The question for Si2GeO6 (C222) is at which pressure its band gap reaches 4.63 eV, within 0.02 eV. We answer it with PBE calculations in VASP 6.6.1. The settings available for runs are 0, 3, 6 and 12 GPa, and only those.

At 0 GPa, the first result is 4.47 eV. The starting run used an end-of-range setting, and the result undershot. Only one side is left to try, so 6 GPa comes next, with a result of 4.74 eV.

A straight line through the last two runs reaches the target at about 3.6 GPa. The nearest available setting is 3 GPa, which gives 4.63 eV. The search ends here, since this is within the tolerance. Total: three runs.

All of the runs mentioned so far are summarised below, in the sequence in which they were made.

```
pressure (GPa)  band gap (eV)
0                        4.47
6                        4.74
3                        4.63
```